The question is at which share of Na replaced by Cs the density of NaCl (rock salt) reaches 3.0 g/cm³, within 0.1 g/cm³. I answered it with PBEsol calculations in SIESTA. Keep in mind that runs are only possible at 0, 25, 50, 75 and 100 %, so the answer has to be one of those settings.

At 50 %, the first calculation comes out at 2.7 g/cm³.
The value is below the target, but a single run doesn't show the direction. A second run at 75 % gives 3.1 g/cm³.
This one is inside the tolerance, which ends the search.